## Data on Cu4BiAs3S4 (Pm): formation energy versus share of As replaced by P

The aim here is to find the share of As replaced by P at which the formation energy of Cu4BiAs3S4 (Pm) reaches -0.177 eV/atom within 0.002 eV/atom, using PBEsol calculations in GPAW 26.7.0. Runs are available at 0, 33.3, 66.7 and 100 % and at no other settings, which means the setting in question can only be one of these.

Starting at 100 %, the calculation gives -0.192 eV/atom.

The first run sat at one end of the available settings, and its value came out too low. That left settings on one side only, so the search moved to 66.7 %, which gave -0.177 eV/atom. The result is within the tolerance of the target, which concludes the search.